**Finding the pressure that gives Nb3CrN4 (Imm2) a desired density**

We ask at which pressure the density of Nb3CrN4 (Imm2) reaches 7.939 g/cm³, within 0.010 g/cm³, and answer this with r2SCAN calculations in the unnamed plane-wave code. Runs are available at 0, 3, 6 and 12 GPa and at no other settings.

The first run, at 6 GPa, gives 8.001 g/cm³. The value so far is too high. Since pressure raises the density, the next run moved to 0 GPa, which gave 7.861 g/cm³.

Following a straight line through the two most recent runs, we expect the target around 3.3 GPa. At 3 GPa, the nearest available setting, we obtain 7.932 g/cm³. The result falls within the tolerance, so this setting is the one we keep.